A minimum direct gap of 0.67 eV, within 0.06 eV, is the target for a search among 11 crystals of space group I-4m2. Each candidate is calculated in turn with PW91 in SIESTA. For each candidate, the mean nearest-neighbour distance has been obtained in earlier calculations. The values are as follows.

| candidate | mean nearest-neighbour distance (Å) |
|---|---|
| LiCr4SbO8 | 2.0239 |
| VAlO4 | 1.8815 |
| Sc5In2N7 | 2.1264 |
| ZnCd2Se3 | 2.5980 |
| ZrTiO4 | 1.9991 |
| Si9Sn | 2.4124 |
| LiCr4BiO8 | 2.0353 |
| LiCr4AsO8 | 2.0020 |
| AlIn2SbP2 | 2.5649 |
| Al3P2N | 2.1911 |
| Al3Sb2P | 2.5752 |

Earlier results for crystals of space group I-4m2 show that those with a larger mean nearest-neighbour distance mostly have a smaller minimum direct gap. For crystals of space group I-4m2, this is used to guide the choice.

Calculation of the first candidate, Al3Sb2P, yields 0.87 eV. A larger mean nearest-neighbour distance is sought because the last value is too high. The candidate ZnCd2Se3 (2.5980 Å) is taken and gives 0.69 eV. This result is close enough to 0.67 eV, and the crystal is taken as the one sought. In total, two runs were made.